Calculations with MACE-MPA-0+D3(BJ) in MACE are used to determine the pressure at which the volume per atom of LaHfNO2 (Pmma) comes to 13.59 Å³, within a tolerance of 0.03 Å³. The calculations, however, can only be carried out at 0, 2.5, 5 and 7.5 GPa, and at no other settings.

Starting at 0 GPa, we obtain 13.87 Å³. The result up to this point is too high. It is known that pressure lowers the volume per atom, so the setting has to be shifted accordingly, and with 2.5 GPa the calculation gives 13.69 Å³.

Drawing a straight line through the two latest results, we expect the target near 3.9 GPa. We therefore run at 5 GPa, the closest setting available, and obtain 13.53 Å³. No available setting reaches the target. The two neighbouring settings 2.5 GPa and 5 GPa bracket 13.59 Å³, yet both results miss it by more than the tolerance. Of these, 5 GPa comes closest with 13.53 Å³, and a linear interpolation places the target at about 4.1 GPa.

For reference, every run discussed so far is collected in the following table, in the order in which it was carried out.

| pressure (GPa) | volume per atom (Å³) |
|---|---|
| 0 | 13.87 |
| 2.5 | 13.69 |
| 5 | 13.53 |